### W2Mo2SeS7 (Pm): finding the strain along [010] under uniaxial stress that gives the wanted mean nearest-neighbour distance

The task: find the strain along [010] under uniaxial stress at which W2Mo2SeS7 (Pm) has a mean nearest-neighbour distance of 2.389 Å, within 0.001 Å. We use PET-OMAD-S+D3(BJ) in UPET for each run. Only a fixed set of settings can be run: -3, -2, -1 and 0 %.

The first try is at 0 %, and it gives 2.391 Å. With the value too high, we look to what we know: stretching a crystal usually moves its atoms apart. This points to -2 %, which gives 2.385 Å. A straight line through the last two points meets the target at roughly -0.7 %. So we try -1 % next. The result is 2.389 Å. Target met: -1 % gives 2.389 Å. In total we made three runs.